For Rb3CrBr6 (I4/mmm), the aim is to find the pressure at which the mean nearest-neighbour distance becomes 2.655 Å, within 0.008 Å. This was done with AM05, using SIESTA. I should say that runs are possible at 0, 2, 4 and 8 GPa and at nothing in between.

The first setting tried was 0 GPa, and it gave 2.758 Å.

Up to now the value is too high. It is known that pressure usually brings the atoms closer together. Following that, the search moves on to 4 GPa, where the result is 2.654 Å.

That meets the target within the tolerance, so there was no need to go further. In all, the search used two runs.